This section searches 14 crystals that contain arsenic for one with a minimum direct gap of 1.82 eV within 0.20 eV. Each candidate's minimum direct gap is calculated in turn with HSE06, using the unnamed code. The crystal structures were relaxed beforehand with PBE, a different method from the one used for the values here.

The candidates, with their previously known mean atomic masses, are these:

```
candidate              mean atomic mass (u)
LiGaAsCl (I2_12_12_1)                    47
GaAgAsCl (I2_12_12_1)                    72
GaIn4As5 (I-4m2)                         90
Al4SbAsP2 (R3m)                          46
GaInAsP (Cm)                             73
Al2Ga3AsP4 (R3m)                         46
Mg4As2O9 (P-3c1)                         26
AlGa5As6 (R3)                            69
ZnCdAs4 (F222)                           80
Al2AsP (R3m)                             40
Al2SbAs (P3m1)                           63
GaIn4As2P3 (I-4m2)                       77
GaAuAsCl (I2_12_12_1)                    94
Y2TaAsO8 (Cm)                            47
```

In earlier work on crystals that contain arsenic, those with a higher mean atomic mass were mostly found to have a smaller minimum direct gap. Candidates are picked with this in mind. Starting with GaIn4As5 gives a minimum direct gap of 0.21 eV. The value falls short of the target, so the next candidate should have a lower mean atomic mass. AlGa5As6, at 69 u, gives 1.14 eV. Since the result is below the target, Al2SbAs is chosen next for its lower mean atomic mass of 63 u. Its result is 0.91 eV. With Al2SbAs the value drifted away from the target instead of approaching it. This indicates that the mean atomic mass is not the whole story, and the search continues. With the value below the target, a candidate with a lower mean atomic mass is needed, and LiGaAsCl (47 u) gives 1.91 eV. This crystal is therefore the one being looked for.